### Target change in volume per atom within silver-doped crystals

The search covers 14 silver-doped crystals. Its aim is a change in volume per atom of 1.56 %, within 0.20 %. Each step is one calculation with PBEsol in the unnamed plane-wave code. Earlier calculations give the distance to the site's neighbours of each candidate. The table lists these values.

```
candidate	crystal structure	defect	mean distance to neighbours (Å)
MgTi2O5	Cmcm	Ag-doped, cell of 48 atoms	2.2268
Ba3Zn2Au2P4	P-3m1	Ag-doped, cell of 44 atoms	2.6041
NiSi2	fluorite	Ag-doped, cell of 24 atoms	2.4721
Pb2SeS	P4/mmm	Ag-doped, cell of 32 atoms	2.9098
CaNi4O8	R-3m	Ag-doped, cell of 26 atoms	2.1155
SrGa2Te4	Cccm	Ag-doped, cell of 28 atoms	3.5765
LiNbO3	R3c	Ag-doped, cell of 40 atoms	2.4531
MgB2	P6/mmm	Ag-doped, cell of 72 atoms	2.5201
InNi	P6/mmm	Ag-doped, cell of 36 atoms	2.6056
FeCoNiPt	Pmmm	Ag-doped, cell of 32 atoms	2.6525
In3Au4Sn3	P3m1	Ag-doped, cell of 30 atoms	2.8449
Cu2ZnSnSe4	I-4	Ag-doped, cell of 32 atoms	2.5375
MgZnTe2	R3m	Ag-doped, cell of 32 atoms	2.7328
ZnHgTeSe	R3m	Ag-doped, cell of 28 atoms	2.6644
```

This search draws on earlier results for silver-doped crystals. In those, the change in volume per atom was mostly smaller when the distance to the site's neighbours was larger. The next candidate is chosen accordingly.

The first candidate is Ag-doped In3Au4Sn3. Its change in volume per atom comes out as 0.02 %.

The target is higher. Hence Ag-doped Cu2ZnSnSe4 is tried, whose distance to the site's neighbours is smaller at 2.5375 Å. Its value is -1.27 %.

The calculation for Ag-doped Cu2ZnSnSe4 did not bring the target closer. Clearly the distance to the site's neighbours does not decide alone. The search continues. A result that is too low calls for a smaller distance to the site's neighbours. The candidate Ag-doped MgTi2O5 has 2.2268 Å. It yields 1.49 %.

With this result the search is complete after three runs. This crystal is the answer.